Crystals that contain indium: identification of a crystal with a specified formation energy

A crystal with a formation energy of -2.9536 eV/atom (tolerance 0.1000 eV/atom) is sought among 11 crystals that contain indium. Each candidate is calculated in turn, using SevenNet-0 in SevenNet. The candidates are listed with their known mean atomic masses:

| candidate | structure | mean atomic mass (u) |
|---|---|---|
| AlGaIn2S6 | R3 | 51.87 |
| ScInO3 | R3c | 41.55 |
| ScInCu2O4 | P-3m1 | 43.86 |
| In3Sb2P | I4/mmm | 103.16 |
| GaIn3Sb4 | Pm-3m | 112.65 |
| Ga3InSb2P2 | R3m | 78.68 |
| Al3GaIn2P2N4 | P1 | 41.52 |
| AlGaInP3 | P3m1 | 50.74 |
| YSc2InO6 | Cm | 38.96 |
| In3TlN4 | P3m1 | 75.61 |
| InCu3O2 | Cmce | 56.24 |

Among crystals that contain indium, earlier results indicate that a higher mean atomic mass mostly goes with a higher formation energy. The choice of candidates was guided by this.

1. AlGaInP3 is calculated first: -0.4063 eV/atom.
2. Above target, hence a candidate with a lower mean atomic mass: YSc2InO6 (mean atomic mass 38.96 u) gives -3.0049 eV/atom.

This crystal is the one sought, and the search ends here.